Task: among 8 crystals that contain indium, find one with a band gap of 2.2 eV, within 0.1 eV. The band gap is calculated one candidate at a time with r2SCAN in VASP.

The mean nearest-neighbour distance of every candidate is known from earlier calculations and listed below.

```
candidate,structure,mean nearest-neighbour distance (Å)
In3Au,Fm-3m,3.1332
AlGaInBP4,Pm,2.2067
In5B2N7,R3m,1.8996
In6SbAs2P3,P-4m2,2.6096
In2PTe,Imma,2.7639
Li3In2CoO6,C2/m,2.0188
InMo3Te3,P6_3/m,2.8557
InN,WC type,2.3651
```

Earlier results for crystals that contain indium show that a larger mean nearest-neighbour distance mostly goes with a smaller band gap. This guides the choice.

The first candidate is In2PTe. Its band gap comes out as 0.0 eV. To bring the value up, the next candidate has a smaller mean nearest-neighbour distance: Li3In2CoO6 (2.0188 Å). It returns 2.2 eV. The search ends here, after two runs. This crystal is the one sought.